At which strain along [001] under uniaxial stress does GaInN2 (P-4m2) have a volume per atom of 13.85 Å³, within 0.01 Å³? Calculations with PW91 in VASP provide the answer. We cannot choose the setting freely, because runs are possible only at -2.4, -1.2, 0, +1.2 and +2.4 %.

The first run, at 0 %, gives 13.80 Å³. As stretching a crystal usually gives it more volume, and the present value is too low, the search moves towards +1.2 %. With this setting we obtain 13.84 Å³. Since this lies within the tolerance, no further runs are needed. In total the search took two runs.